Calculations with PBEsol in VASP were used to find the share of Ga replaced by Al giving Ga6PN5 (Cm) a lattice parameter a of 5.6455 Å, within 0.0070 Å. The set of settings was fixed in advance at 0, 33.3, 50, 83.3 and 100 %, so runs could be made at these values only.

The first run, at 100 %, gave 5.5592 Å. After the first run at an extreme setting gave a value that was too low, the search was limited to settings on one side. The result for 83.3 % was 5.5658 Å. The direction was right but the step too short. The next run, at 50 %, gave 5.6136 Å. From the last two runs, a linear estimate pointed to about 28 %. At 33.3 %, the nearest setting available, the result was 5.6421 Å. With this the target was reached within the tolerance. The search took four runs in total.